Aim of this experiment: find the biaxial strain in the (0001) plane that brings the maximum zone-centre phonon frequency without LO shift of NaNbS2 (P6_3/mmc) to 408.43 cm⁻¹ (tolerance 0.70 cm⁻¹). Method: PBE, as implemented in Quantum ESPRESSO. Keep in mind that calculations are possible at -2.25, -1.5, -0.75 and 0 % and at no other settings.

We begin with 0 %, which yields 404.29 cm⁻¹. We started at the edge of the range of settings, and the value obtained there falls short of the target. This leaves only one side open. The second step therefore takes -1.5 %, and the calculation returns 413.12 cm⁻¹. Drawing a straight line through the last two results, we expect the target near -0.70 %. The closest setting we can use is -0.75 %. It gives 408.76 cm⁻¹. The target is reached within the tolerance after three runs, and the search is complete.